Calculations with PET-MAD-S 1.6 in UPET are used to find the pressure at which the change in volume per atom of VC (rock salt) equals -2.9 % to within 0.3 %. Within this work, runs are possible at 5, 10, 15 and 20 GPa and at no other settings.

Starting at 20 GPa, the calculation gives -6.4 %. Because the opening run already used the outermost setting and came out too low, the search could move in one direction only. The next run used 15 GPa, with the result -5.1 %. Linear estimation from the last two runs gives about 6.5 GPa. Of the available settings, 5 GPa lies nearest, and it yields -1.9 %. The last two runs, joined by a straight line, place the target at about 8.1 GPa. At 10 GPa, the nearest setting to that, the result is -3.6 %. Between the neighbouring settings 5 GPa and 10 GPa, the results bracket the target of -2.9 % without either falling inside the tolerance. The search therefore finds no suitable setting. Closest is 10 GPa, which gives -3.6 %, and a straight line between the two results meets the target at about 7.9 GPa.